### Finding the strain along [11-20] under uniaxial stress that gives Te (P3_121) a chosen transverse strain

Using PBE+D3 in CP2K, we look for the strain along [11-20] under uniaxial stress at which Te (P3_121) reaches a transverse strain of -0.28 %, allowing a deviation of 0.05 %. The calculations can only be run at the following settings: -2, -1, +1 and +2 %.

At -2 %, the starting point, the result is 0.56 %. Our current result is too high. We know from physics that a crystal that is stretched in one direction usually shrinks across it. This points to -1 % as the next setting, and the calculation gives 0.28 %. A linear estimate based on the last two runs places the target at roughly +1.0 %. At +1 %, the closest setting we can use, the result is -0.26 %. This is within the tolerance of the target, so the search ends here.